The biaxial strain in the (001) plane at which the density of AlGa3P4 (Cm) reaches 3.642 g/cm³, within 0.010 g/cm³, is sought here by calculations with PBE in Quantum ESPRESSO. The settings considered here are restricted to -1.5, 0, +1.5 and +3 %.

An initial run is made at 0 % and results in 3.574 g/cm³.

It is known that stretching a crystal usually lowers its density. With the current value too low, the calculation was therefore repeated at -1.5 %, which yielded 3.646 g/cm³.

The target is thus reached within the tolerance, and the search was completed after two runs.